The aim was to find the biaxial strain in the (001) plane for which the mean nearest-neighbour distance of Al2B3N5 (C2) equals 1.639 Å to within 0.002 Å. To this end, PET-OMAD-S calculations were run with UPET 0.3.1. Calculations can be performed only at the following settings: -3, -1.5, 0, +1.5 and +3 %.

The starting point was -3 %, for which 1.617 Å was found. A value that is too low has been obtained up to this point. Since stretching a crystal usually moves its atoms apart, the setting 0 % is selected next, and the result is 1.640 Å. This lies within the tolerance, and the search is ended.